# Screening crystals of two elements by mean nearest-neighbour distance

The task: find, among 14 crystals of two elements, a crystal whose mean nearest-neighbour distance equals 2.868 Å to within 0.030 Å. optB86b-vdW calculations in VASP handle one candidate at a time. The candidates and their known mean atomic masses:

| candidate | structure | mean atomic mass (u) |
|---|---|---|
| ScCd | CsCl type | 79 |
| Zn2Pb | P6_3/mmc | 113 |
| SiS2 | I-42d | 31 |
| HfGe | rock salt | 126 |
| ScN | zinc blende | 29 |
| SiGe3 | R3m | 61 |
| MgS | wurtzite | 28 |
| Al2Cu | antifluorite | 39 |
| HfS2 | CdI2 type | 81 |
| AlAs | wurtzite | 51 |
| Fe2Ni | Cmme | 57 |
| AuSn | NiAs type | 158 |
| AgAu5 | R32 | 182 |
| ScAg | CsCl type | 76 |

Earlier results for crystals of two elements show that those with a higher mean atomic mass mostly have a larger mean nearest-neighbour distance. We use this to guide the choice.

The search begins with ScN and obtains 2.108 Å.

Too low, so we turn to a higher mean atomic mass and pick AuSn (158 u). The result is 2.847 Å.

That matches the target 2.868 Å within the tolerance, and the search stops at this crystal after two runs.